At which pressure does the lattice parameter c of CoNiPt2Si2 (R3m) come to 18.4600 Å within 0.0600 Å? This was determined from a series of r2SCAN calculations performed with VASP. Runs are available at 0, 5, 10 and 20 GPa and at no other settings.

We began at 0 GPa, which yields 19.5979 Å. The value obtained so far is too high. Since pressure usually shortens the lattice parameters, the next run was made at 5 GPa, which gives 19.2963 Å. A linear estimate based on the last two points places the target near 18.9 GPa. We therefore ran at 20 GPa, the closest setting available, and obtained 18.4699 Å. As this falls within the tolerance, the search stops, having taken three runs in total.